We search 8 crystals of space group P-4m2 for one with a minimum optical phonon frequency of 53 cm⁻¹ within 2 cm⁻¹, calculating the minimum optical phonon frequency with r2SCAN in VASP 6.6.1 for one candidate at a time. We list the known mean atomic mass of all candidates below.

| candidate | mean atomic mass (u) |
|---|---|
| Si11Sn | 36 |
| Be4Te3Se | 62 |
| SiSn2Pb | 118 |
| AlInSbN | 69 |
| Al5GaAs6 | 55 |
| MgHgS2 | 72 |
| ScAl5N6 | 22 |
| SiGe3 | 61 |

For crystals of space group P-4m2, earlier results link a higher mean atomic mass to a lower minimum optical phonon frequency in most cases, which directs the search.

A first calculation for SiSn2Pb gives 38 cm⁻¹.

The value falls short of the target, and we choose MgHgS2, whose mean atomic mass is lower at 72 u. It gives 52 cm⁻¹.

The result identifies this crystal as the one sought.